## Searching among crystals that contain lutetium for a chosen band gap

The task is to find, among 12 crystals that contain lutetium, a crystal with a band gap of 2.60 eV, within 0.10 eV. We calculate the band gap for one candidate after another, with PBE in FLEUR. The crystal structures used here had been relaxed beforehand with PBEsol.

The following table shows the mean atomic mass for all candidates, taken as known.

```
candidate    structure  mean atomic mass (u)
LuSeF             R-3m                  91.0
LuMn2      cubic Laves                  94.9
Li2LuInO4        I-4m2                  46.0
Lu2O3             R-3c                  79.6
Lu6ZnInC2       P4/mmm                 125.4
LuTe         rock salt                 151.3
LuYO3           I4/mcm                  62.4
La2LuScO6         P3m1                  59.4
EuLuCl6            P-6                  67.5
LuOF              R-3m                  70.0
LuPtBi          P4/nmm                 193.0
LuAlO3            P3m1                  50.0
```

To choose among the candidates, we use a trend seen in earlier results for crystals that contain lutetium: those with a higher mean atomic mass mostly show a smaller band gap. The first candidate is EuLuCl6, and its band gap comes out as 0.00 eV. We are below the target, and a crystal with a lower mean atomic mass comes next: Li2LuInO4, at 46.0 u. Its result is 2.60 eV. The result lies within the tolerance, which makes this the crystal sought. No further candidates need to be checked.